The aim of this part was to find the biaxial strain in the (001) plane at which the mean nearest-neighbour distance of Al5Co2NiCu2 (P4mm) reached 2.470 Å, within 0.001 Å. To answer this, calculations were run with PBEsol in VASP. For this question, the available settings were -1.5, -0.75, 0, +0.75 and +1.5 %, and each run used one of these values.

At 0 %, the first calculation gave 2.475 Å. At this point the value was too high. From physics, stretching a crystal usually moves its atoms apart. Following this, -1.5 % was run next and gave 2.465 Å. A linear estimate based on the last two runs gave about -0.75 %. The run at the nearest available setting, -0.75 %, gave 2.469 Å. This met the target of 2.470 Å within the tolerance, so the search was complete.